### Biaxial strain in the (001) plane as a control on the volume per atom of Ta3NbO10 (Amm2)

We want the volume per atom of Ta3NbO10 (Amm2) at 16.752 Å³, within 0.050 Å³. Calculations with PET-OMAD-S+D3(BJ) in UPET tell us which biaxial strain in the (001) plane achieves this. We treat the settings as a discrete list: -3.6, -2.4, -1.2 and 0 %. A run at any value outside this list is not possible.

We begin at −3.6 %, which gives 16.115 Å³. So far the result is too low. We know that stretching a crystal usually gives it more volume. This points us to −1.2 %, and the run there gives 16.634 Å³. That brings us closer without reaching the target. We go further, to 0 %, which gives 16.890 Å³. The target, 16.752 Å³, lies between the results for −1.2 % and 0 %, but neither is within the tolerance. The closest is −1.2 %, with 16.634 Å³. A straight line between the two results reaches the target at about −0.6 %.

For reference, the table sets out all the runs so far, from first to last.

| strain (%) | volume per atom (Å³) |
|---|---|
| −3.6 | 16.115 |
| −1.2 | 16.634 |
| 0 | 16.890 |